### Reaching a chosen minimum direct gap in MgZn2Te3 (P-4m2) by adjusting shear strain between [100] and [001]

We want to find the shear strain between [100] and [001] at which MgZn2Te3 (P-4m2) attains a minimum direct gap of 1.26 eV, to within 0.01 eV. This is done with a series of calculations using PBEsol in VASP. Runs can be made at 0, +2.25, +4.5 and +6.75 %, but not at values in between or beyond these.

Starting at 0 %, we obtain 1.47 eV. An extreme setting was used for the first run, and the value it produced is too high. This leaves settings on one side only, and the natural next step is +2.25 %. That run gives 1.42 eV. Since the value moved toward the target but fell short, we go on to +4.5 % and obtain 1.34 eV. From the last two points, a straight line hits the target at about +6.8 %. Running at +6.75 %, as close as the settings allow, yields 1.26 eV. The result is close enough to the target value of 1.26 eV to fall within the tolerance, and the search is complete after four runs.

For reference, every run discussed so far is collected in the following table, in the order in which it was carried out.

| strain (%) | minimum direct gap (eV) |
|---|---|
| 0 | 1.47 |
| 2.25 | 1.42 |
| 4.5 | 1.34 |
| 6.75 | 1.26 |